Search over biaxial strain in the (11-20) plane for a target volume per atom of Sc2FeBiO6 (R3)

The biaxial strain in the (11-20) plane is sought at which the volume per atom of Sc2FeBiO6 (R3) comes to 12.964 Å³, to within 0.030 Å³. Runs use PET-OMat-S with UPET. The entries for this crystal cover 0, +1.5, +3 and +4.5 % and no other settings.

At +1.5 %, the starting point, the result is 12.735 Å³. The last result is too low. As stretching a crystal usually gives it more volume, the next candidate is +4.5 %, whose run gives 13.148 Å³. A straight line through the last two runs reaches the target at about +3.2 %. The nearest available setting, +3 %, gives 12.943 Å³. This satisfies the tolerance. No more settings are tried.